A search among crystals of space group Cmcm for a chosen effective electron mass

The task: among 11 crystals of space group Cmcm, find one with an effective electron mass of 0.53 mₑ, within 0.02 mₑ. Each candidate is calculated in turn with rev-vdW-DF2 in VASP 6.6.1.

Below is the band gap of each candidate, taken from earlier calculations.

\begin{tabular}{lr}
\hline
candidate & band gap (eV) \\
\hline
Ge2SbS2I3 & 0.725 \\
Pb3SeO6 & 1.770 \\
AlGa2N3 & 1.800 \\
Ge2SbSe2I3 & 0.505 \\
YAlBN3 & 0.642 \\
GaB2N3 & 2.439 \\
Sn3SO6 & 2.467 \\
Pb3TeO6 & 0.918 \\
InBr & 1.117 \\
Pb3SO6 & 2.657 \\
SnS & 0.327 \\
\hline
\end{tabular}

Among crystals of space group Cmcm, a larger band gap mostly goes with a larger effective electron mass. Earlier results show this. We use it to pick the next candidate.

First up: Ge2SbS2I3, with an effective electron mass of 0.22 mₑ. Below target, so the search turns to a larger band gap. AlGa2N3 has 1.800 eV and gives 0.21 mₑ. For AlGa2N3, the value went the wrong way. So band gap alone does not decide the result. We continue. Being below the target, this result points to a crystal with a larger band gap. Pb3SO6, whose band gap is 2.657 eV, gives 0.83 mₑ. Next comes a linear estimate: a band gap of about 2.242 eV. That points to GaB2N3, whose band gap is 2.439 eV. It gives 0.53 mₑ. This is within the tolerance. It is the crystal we were looking for.